## Locating the pressure at which TiH (P4_2/mmc) attains a given volume per atom

The aim was to find the pressure for which TiH (P4_2/mmc) has a volume per atom of 9.34 Å³, to a tolerance of 0.03 Å³. Calculations were carried out with PBE in VASP. Runs are available at 0, 2.5, 5, 7.5 and 10 GPa and at no other settings.

An initial calculation at 0 GPa returned 10.00 Å³. The current result was too high, and given that pressure lowers the volume per atom, the appropriate next setting was 5 GPa. This run returned 9.64 Å³. The last two results, joined by a straight line, point to about 9.2 GPa. A calculation at the nearest available setting, 10 GPa, gave 9.33 Å³. With this value inside the tolerance, the search was concluded.